Which biaxial strain in the (001) plane gives Ga3Sb2As (Imm2) a volume per atom of 27.41 Å³, within 0.03 Å³? We answer this with PBE+D3(BJ) calculations in SIESTA. We restrict the search to 0, +0.8, +1.6 and +2.4 %, since these are the only settings at which a run is possible.

We start with 0 % and obtain 27.20 Å³. The last value is too low, and stretching a crystal usually gives it more volume. So we step to +0.8 %, where the calculation returns 27.43 Å³. We are now within the tolerance, so no further run is needed. The search takes two runs in total.